To find where the band gap of SrCaTi2O6 (P4mm) equals 1.729 eV within 0.005 eV, we vary the biaxial strain in the (001) plane and calculate each setting with PW91 in SIESTA 5.4.2. The structures come from a prior relaxation with PBEsol. We compute this quantity only at 0, +1.2, +2.4 and +3.6 %.

We start at 0 % and obtain 1.836 eV.

The search starts at one end of the range, where the value turns out too high. The remaining settings all lie on one side, and the run with +2.4 % returns 1.794 eV.

We continue in the same direction to +3.6 %, because the last step did not go far enough, and obtain 1.727 eV.

The result meets the tolerance, and no further runs are needed.

An interpolation between the calculated points reaches 1.729 eV exactly at about +3.56 %.

For reference, the table below gives each run in chronological order.

```
strain (%)  band gap (eV)
0                   1.836
2.4                 1.794
3.6                 1.727
```